The aim is to find the share of C replaced by Si at which the lattice parameter c of Nb2CO (Imm2) reaches 10.512 Å, within 0.060 Å. Calculations with PBEsol in the unnamed code are used to answer this. Calculations are available only at the settings 0, 33.3, 66.7 and 100 %.

At 66.7 %, the first calculation yields 10.727 Å. A second point is needed, as the value is too high but one run cannot show which way to go. At 33.3 %, the result is 10.484 Å. That result is within the tolerance, and the search is complete after two runs.